## Formation energy across crystals that contain molybdenum and the search for a target value

The task is to pick out, from 14 crystals that contain molybdenum, a crystal whose formation energy is -0.654 eV/atom within 0.040 eV/atom. Each candidate is calculated in turn with PBE+D3(BJ), using VASP. Here is the volume per atom of each candidate, as known from earlier calculations:

| candidate | structure | volume per atom (Å³) |
|---|---|---|
| TaMo3Se2S6 | Pm | 18.2 |
| Ti2ReMoS8 | P3m1 | 17.7 |
| Mo4Te3 | R-3m | 19.0 |
| Pt2Mo2Te3Se5 | P3m1 | 21.5 |
| Re2Mo2TeSe5S2 | P3m1 | 19.3 |
| WMoTe4 | P2_1/m | 24.4 |
| ReWMo2S8 | P-6m2 | 17.2 |
| TaW2MoS8 | P-6m2 | 17.7 |
| TaMoS4 | P-3m1 | 18.1 |
| WMo2SnTe8 | Pm | 25.4 |
| Mo3SnS8 | Imm2 | 18.5 |
| MoTeSe | R3m | 21.8 |
| Mo2Sn2Se7S | Pm | 22.4 |
| Mo3SnSe4S4 | Pmm2 | 19.9 |

The choice was guided by earlier results for crystals that contain molybdenum, where those with a larger volume per atom mostly had a higher formation energy. The first calculation, for Pt2Mo2Te3Se5, gave -0.224 eV/atom. Since the result is above the target, I moved to a smaller volume per atom and took Mo4Te3 (19.0 Å³), which gave 0.334 eV/atom. With Mo4Te3, the result went the wrong way, which shows that the volume per atom doesn't decide everything. I continued the search. Since the result is above the target, I moved to a smaller volume per atom and took ReWMo2S8 (17.2 Å³), which gave -0.831 eV/atom. Too low, so the search moved to a larger volume per atom. The next candidate, Mo3SnS8 with 18.5 Å³, gave -0.664 eV/atom. That matches the target of -0.654 eV/atom within the tolerance, so this is the crystal I was looking for. It took four runs to find it.